Finding a target formation energy among crystals that contain lanthanum

Calculations with HSE06 in VASP are used to identify which of 10 crystals that contain lanthanum reaches a formation energy of -2.1430 eV/atom, within 0.0700 eV/atom, by taking the candidates one at a time.

The table below lists, for each candidate, the volume per atom obtained in earlier calculations.

```
candidate	volume per atom (Å³)
Li2LaAlO4 (C2/m)	12.7
LaYGa2O6 (R32)	11.4
LaAuSe2 (Pnnm)	28.8
LaAlO3 (R-3c)	10.8
LaLuAl2O6 (P-3m1)	12.4
La2AlInO6 (R-3)	12.4
LaAlO3 (cubic perovskite)	10.8
LaMgNO (P4/mmm)	15.2
LaGaO3 (cubic perovskite)	11.6
Ca2LaRuO6 (C2/m)	13.8
```

Among crystals that contain lanthanum, a larger volume per atom has mostly gone together with a higher formation energy in earlier results, and the search uses this to decide which candidate to try. The first candidate is LaAuSe2, and its formation energy comes out as -1.4656 eV/atom. That result is too high, so a crystal with a smaller volume per atom comes next: LaMgNO, whose volume per atom is 15.2 Å³. It gives -1.8147 eV/atom. Because the last value is too high, the next candidate should have a smaller volume per atom. Li2LaAlO4, at 12.7 Å³, is chosen and yields -2.5801 eV/atom. From the last two points, a straight line reaches the target at a volume per atom of about 14.1 Å³. We therefore calculate Ca2LaRuO6, whose volume per atom of 13.8 Å³ is closest, and obtain -2.4753 eV/atom. At this point the search comes to an end without finding the crystal it was after. Both the guiding rule and the earlier results indicate a volume per atom between 13.8 Å³ and 15.2 Å³, but among the candidates not yet tried there is none whose volume per atom lies between these bounds. The closest of the computed values was that of LaMgNO, namely -1.8147 eV/atom.